Calculations with PET-OMat-S, run in UPET 0.3.1, were used to find the biaxial strain in the (001) plane that brings the isotopically pure lattice thermal conductivity at 300 K of SiO2 (rutile) to 34.9 W/(m K), allowing a deviation of 3.0 W/(m K). Calculations for this entry are available only at -3, -1.5, 0, +1.5 and +3 %.

The first run, at +1.5 %, gives 49.6 W/(m K).

The result is above what is sought. To learn which way the setting should change, a second calculation is done at −1.5 %, which gives 85.1 W/(m K).

A linear estimate from the last two results puts the target near +2.7 %, so the next run is at +3 %, the closest setting available, and gives 35.3 W/(m K).

This result lies within the tolerance, and the search ends.